Searching crystals of space group R3 for a target effective electron mass

Among 12 crystals of space group R3, we look for one whose effective electron mass equals 0.452 mₑ to within 0.040 mₑ. The effective electron mass is calculated with AM05 in SIESTA 5.4.2, one candidate after another.

From earlier calculations we already know the band gap of each candidate, as listed in the following table.

```
candidate   band gap (eV)
ZnCdSn2O6             1.1
ScGa3O6               3.1
Li2NbBiO6             1.2
YScAl2O6              4.4
LaY2ScO6              4.3
MgTiBi2O6             2.6
LaScAlBiO6            2.4
La2YScO6              4.4
MgSnBi2O6             2.9
MgHfBi2O6             2.9
Li2TaNbO6             3.4
Li2MoSnO6             2.1
```

For crystals of space group R3, earlier results suggest that the band gap and the effective electron mass tend to rise together: a larger band gap mostly comes with a larger effective electron mass. This helps us choose among the candidates.

Our first choice is MgTiBi2O6, for which we obtain 0.810 mₑ.

This is too high, so a crystal with a smaller band gap is chosen next: Li2NbBiO6, with a band gap of 1.2 eV. It gives 0.631 mₑ.

Since the result is too high, ZnCdSn2O6 comes next. Its band gap of 1.1 eV is smaller. The calculation gives 0.164 mₑ.

At this point the search can go no further. The rule we have followed, together with what the calculations have shown, puts the band gap of the wanted crystal somewhere between 1.1 eV and 1.2 eV, yet none of the remaining candidates lies there. Of everything computed in the three runs, the value for Li2NbBiO6 came closest, at 0.631 mₑ.